Runs with PBE in Quantum ESPRESSO 7.5 were made to find the strain along [0001] under uniaxial stress at which Sc3AlO6 (R3) had a density of 3.91 g/cm³, within 0.01 g/cm³. The workflow allowed runs at -3, -1.5, 0, +1.5 and +3 % and at no other settings.

The search began at 0 %, which gave 3.88 g/cm³. Because stretching a crystal usually lowers its density, a result that was too low indicated which side to search next. The workflow ran -1.5 % and obtained 3.91 g/cm³. This met the target: at -1.5 % the value was 3.91 g/cm³, after two runs in total.